The task here is to find the biaxial strain in the (001) plane at which the maximum atomic spin moment of FeNi (P4/mmm) comes to 2.593 μB, within 0.009 μB. We answer it by calculation with PBEsol in VASP. Calculations are available only at the following settings: -2.4, -1.2, 0, +1.2 and +2.4 %.

The first run, at +1.2 %, gives 2.568 μB. That lies below the target, but from one point we cannot yet tell the direction. A second run at -1.2 % gives 2.483 μB.

The last two runs, joined by a straight line, point to roughly +1.9 %. At +2.4 %, the nearest available setting, the result is 2.597 μB. The result meets the target of 2.593 μB within the tolerance, which ends the search after three runs.